At which pressure does the band gap of KCl (rock salt) reach 4.4 eV, within 0.1 eV? We answer this with PBE calculations in the unnamed plane-wave code. The available settings are -2, -1, 0, 0.3, 0.7, 1.5, 3, 5, 7.5 and 10 GPa. No other settings can be run.

The search begins at 0 GPa, which gives 5.0 eV. The value is too high, and the direction is not yet known. A run at -1 GPa gives 4.8 eV. Drawing a straight line through the last two results gives about -3.00 GPa. At -2 GPa, the nearest setting, the result is 4.5 eV. That is close enough to 4.4 eV. No further runs are needed.